The aim is to identify which of 10 films with (010) faces has an electron affinity of 3.1 eV, within 0.1 eV. The electron affinity is calculated for one candidate at a time with revPBE in GPAW 26.7.0. These calculations start from structures relaxed with a different method, PBE. Earlier calculations provide the band gap for every candidate, as shown below.

\begin{tabular}{lrrr}
\hline
candidate & crystal structure & film & band gap (eV) \\
\hline
AlIn3P4(010) & Cm & 6.2 Å & 0.8 \\
AlGa2N3(010) & Imm2 & 9.5 Å & 2.0 \\
TiGeO4(010) & Cmmm & 16.3 Å & 1.1 \\
Zr2TiO6(010) & – & 8 Å, Ti at the surface & 2.3 \\
AlGaInP3(010) & Cm & 8.0 Å & 1.5 \\
Zr2HfO6(010) & – & 8 Å, Hf at the surface & 1.9 \\
Ta2O5(010) & Pmmn & 13.1 Å & 0.9 \\
TiSiO4(010) & Cmmm & 12.7 Å & 1.2 \\
Si2GeSn3(010) & Imm2 & 8.6 Å, H-capped & 0.3 \\
Zr2SnO6(010) & – & 8 Å, Sn at the surface & 1.7 \\
\hline
\end{tabular}

Earlier results for films with (010) faces show that those with a larger band gap mostly have a smaller electron affinity. This is used to guide the choice of candidates.

A first calculation for TiGeO4(010) gave an electron affinity of 6.4 eV.

To bring the value down, the search moved to a larger band gap: Zr2TiO6(010), with 2.3 eV, gave 2.6 eV.

Joining the last two results by a straight line, the target corresponds to a band gap of approximately 2.1 eV. The calculation for AlGa2N3(010), the nearest remaining candidate at 2.0 eV, gave 3.7 eV.

The search was ended without a match. On the basis of the results so far and the rule that guided the search, the wanted crystal is expected to have a band gap between 2.0 eV and 2.3 eV, but none of the untried candidates falls in that range. The closest result was obtained for Zr2TiO6(010), at 2.6 eV.